At which pressure does the density of Co (fcc) come to 10.01 g/cm³, within 0.06 g/cm³? This is determined with PET-OMat-S in UPET. Calculations are available for 0, 5, 10 and 20 GPa only.

The first calculation, at 0 GPa, results in 9.00 g/cm³. It is known that pressure raises the density. As the current value is too low, 10 GPa is run next and gives 10.02 g/cm³. This is within the tolerance, and the search is ended. An interpolation between the runs gives about 9.90 GPa as the setting for exactly 10.01 g/cm³.